The question is which of 12 crystals that contain oxygen reaches a band gap of 5.3 eV, give or take 0.2 eV. Each candidate gets its own EV93 calculation in VASP 6.6.1. All structures had already been relaxed with HSE06 before these calculations.

We start from the mean atomic mass of each candidate, which is already known:

```
candidate                  mean atomic mass (u)
VAuO3 (R-3)                               59.18
In2CdSiO6 (R-3)                           46.61
SiO2 (P6_3/mmc)                           20.03
SnO2 (P6_3/mmc)                           50.24
Li2O (Pnma)                                9.96
CaGeO3 (cubic perovskite)                 32.14
MgO (wurtzite)                            20.15
GaBiO3 (Pcca)                             65.34
NbGaO4 (P2/c)                             37.77
Lu2CdSiO6 (R-3)                           58.64
Ca2SiGeO6 (Fm-3m)                         27.69
La2CdSiO6 (R-3)                           51.43
```

Earlier results for crystals that contain oxygen show that those with a higher mean atomic mass mostly have a smaller band gap. We can use that to guide the choice. Starting with NbGaO4, the result is 3.4 eV. Too low. Next is SiO2, whose mean atomic mass is lower at 20.03 u, and it gives 5.4 eV. That matches the target of 5.3 eV within the tolerance, so this crystal is the one we wanted.